Among 14 crystals of space group P4/mmm, we look for a volume per atom of 10.6 Å³ within 0.8 Å³, calculating one candidate after another with MACE-MPA-0 in MACE 0.3.16.

We start from the mean atomic mass of each candidate, already available and shown below.

<table>
<tr><th>candidate</th><th>mean atomic mass (u)</th></tr>
<tr><td>In5Ag</td><td>113.7</td></tr>
<tr><td>Ge2TeSe</td><td>88.0</td></tr>
<tr><td>ZrTi3N4</td><td>36.4</td></tr>
<tr><td>BaHfIn2O6</td><td>64.1</td></tr>
<tr><td>GePb3Te2S2</td><td>126.7</td></tr>
<tr><td>Ti4CuPd</td><td>60.2</td></tr>
<tr><td>InPbSe2</td><td>120.0</td></tr>
<tr><td>Sr2ZrSnO6</td><td>48.1</td></tr>
<tr><td>Ti3GeO8</td><td>28.7</td></tr>
<tr><td>ZrNbCN</td><td>52.5</td></tr>
<tr><td>La4BiSbS4</td><td>101.5</td></tr>
<tr><td>TiTaC2</td><td>63.2</td></tr>
<tr><td>Sr2ZrHfO6</td><td>54.1</td></tr>
<tr><td>Fe5Ni2Pt3</td><td>98.2</td></tr>
</table>

Among crystals of space group P4/mmm, a higher mean atomic mass has mostly gone with a larger volume per atom in earlier results, and the search uses this as a guide.

Starting with Sr2ZrHfO6, we obtain 14.5 Å³. Since the value is above the target, we turn to ZrTi3N4, with a lower mean atomic mass of 36.4 u. It returns 10.4 Å³. That meets the target of 10.6 Å³ within the tolerance. The search ends here, after two runs.